**Biaxial strain in the (010) plane and the minimum direct gap of InS (C2/m): locating a target value**

We want the minimum direct gap of InS (C2/m) to be 1.278 eV, within 0.030 eV. The question is which biaxial strain in the (010) plane gives this. Calculations with PBE+D3(BJ) in VASP answer it. Only the following settings can be computed: 0, +1, +2 and +3 %.

First, a run at 0 %. This gives 1.449 eV. Step 2. The value from the first run is too high. That run used an end setting, so all remaining settings lie on one side of it. We take +2 % next. The result is 1.218 eV.

The target falls between the values at 0 % and +2 %. The next setting, +1 %, lies between them. It gives 1.355 eV. No setting meets the tolerance. The target 1.278 eV falls between the results for +1 % and +2 %, which are neighbouring settings. The closer of the two is +2 %. It gives 1.218 eV. A linear estimate puts the target at about +1.6 %.